Calculations with LDA in SIESTA 5.4.2 are used to determine the pressure at which the lattice parameter c of BaCa2Ti3O9 (Cmmm) equals 3.8268 Å, within 0.0020 Å. Calculations can be carried out at the following settings only: 0, 1.5, 3, 4.5 and 6 GPa.

A starting value of 3.8552 Å is obtained at 0 GPa. The next setting is fixed by the observation that pressure usually shortens the lattice parameters. As the present value is too high, the run is made at 3 GPa. It gives 3.8362 Å. The linear estimate from the last two runs is about 4.5 GPa. Since 4.5 GPa is the nearest available setting, it is chosen, and it gives 3.8277 Å. This is within the tolerance, and the search is ended.